Aim: among 11 crystals that contain aluminium, find one with a mean nearest-neighbour distance of 2.07 Å, within 0.03 Å. Candidates are calculated one by one with PET-OMAD-S in UPET. The mean atomic mass is already known for each candidate:

| candidate | mean atomic mass (u) |
|---|---|
| Ta3AlC (Pm-3m) | 116.4 |
| TaAl7CuMo2 (Cm) | 56.8 |
| ZrAlCu2 (Heusler) | 61.3 |
| AlRu (CsCl type) | 64.0 |
| AlPb3 (Cu3Au type) | 162.1 |
| AlGa2In2N5 (I-4m2) | 46.6 |
| Al3Ga3As5N (Pmm2) | 56.6 |
| Al6GaInAs8 (Imm2) | 59.1 |
| Sc2Al3GaN6 (P-1) | 27.1 |
| Al3InAs3P (Cm) | 56.4 |
| Ga3AlN4 (Cc) | 36.5 |

Guide for the search: in crystals that contain aluminium, earlier results pair a higher mean atomic mass mostly with a larger mean nearest-neighbour distance. The first candidate, ZrAlCu2, gives 2.67 Å. A lower mean atomic mass should lower the result. Candidate Sc2Al3GaN6 (27.1 u) gives 2.06 Å. This crystal meets the target within tolerance, found after two runs. End of search.